# Adjusting strain along [0001] under uniaxial stress to reach a chosen mean nearest-neighbour distance in Al3Ni2 (P-3m1)

Target: a mean nearest-neighbour distance of 2.4371 Å for Al3Ni2 (P-3m1), within 0.0010 Å. To get there, the strain along [0001] under uniaxial stress is changed and each run is calculated in SevenNet 0.13.0 with SevenNet-l3i5. Runs can be done only at -0.8, 0, +0.8 and +1.6 %.

At 0 % the result is 2.4438 Å. So far the value is too high. Known from physics: stretching a crystal usually moves its atoms apart. Next run uses -0.8 % and gives 2.4366 Å. Target reached, and the search ends after two runs. Exactly 2.4371 Å lies at about -0.744 % by interpolation between runs.